### ScIn3O6 (R3) and the biaxial strain in the (0001) plane needed for a target minimum direct gap

To find where the minimum direct gap of ScIn3O6 (R3) comes to 2.09 eV, within 0.01 eV, we vary the biaxial strain in the (0001) plane and calculate each setting with PBEsol in SIESTA 5.4.2. Before these calculations, PBE relaxes the crystal structures. Only the settings -3, -2, -1 and 0 % are available for calculation.

At 0 %, the calculation returns 1.99 eV. No setting lies past the first one, and that first run gives a value that is too low. The search therefore turns to the remaining side and tries -2 %, which produces 2.09 eV. The value falls inside the tolerance around the target, which ends the search after two runs.